## Setting the uniaxial strain along x to obtain a target shortest interatomic distance for AlN (wurtzite)

Our question concerns AlN (wurtzite): what uniaxial strain along x brings its shortest interatomic distance to 1.917 Å, give or take 0.001 Å? To find out, we run PBE calculations in the unnamed code. Keep in mind that runs are available only at 0, +0.6, +1.2, +1.8, +2.4 and +3 %, so the answer has to be one of these values.

The first calculation, at +0.6 %, yields 1.906 Å.
Our current result is too low, and we know that stretching a crystal usually moves its atoms apart. This tells us which side of the range to search, and the next run, with +2.4 %, gives 1.914 Å.
The linear estimate based on the last two runs is about +3.08 %. Since +3 % is the nearest setting we have, we run there and find 1.917 Å.
Since the value now falls within the tolerance, no further runs are needed, and the search finishes after three runs.

Taken together, the calculations above make up the following list of runs, given in chronological order.

```
strain (%)  shortest distance (Å)
0.6                         1.906
2.4                         1.914
3                           1.917
```